A crystal with the wanted formation energy among crystals that contain tin

Which of these 10 crystals that contain tin has a formation energy of 0.69 eV/atom, within 0.09 eV/atom? I calculated the formation energy one candidate at a time with PBEsol in Quantum ESPRESSO 7.5. From earlier calculations, the mean nearest-neighbour distance of each candidate is already known:

```
candidate             mean nearest-neighbour distance (Å)
Ag2HgSnTe3S (Cc)                                   2.5963
Ag2HgSnSe4 (I-42m)                                 2.5912
Ni2CuSn (P-6m2)                                    2.3994
CuSnPF (P4/mmm)                                    2.2349
CdSnPbTe3 (Cm)                                     3.0712
Ba2TaSnO6 (R-3m)                                   2.1970
Ti2SnPb3O9 (P4/mmm)                                2.1227
SnSiO4 (P2_1/c)                                    1.8204
SnPb4Se3S2 (R-3m)                                  2.9716
Si2Sn (antifluorite)                               2.8027
```

The choice leans on earlier results for crystals that contain tin, where a larger mean nearest-neighbour distance has mostly meant a higher formation energy.

Candidate 1 is Ag2HgSnTe3S, with a formation energy of -0.11 eV/atom. That's too low, so next is a crystal with a larger mean nearest-neighbour distance: Si2Sn, at 2.8027 Å. It gives 0.69 eV/atom. This crystal fits the target of 0.69 eV/atom. The search ends here.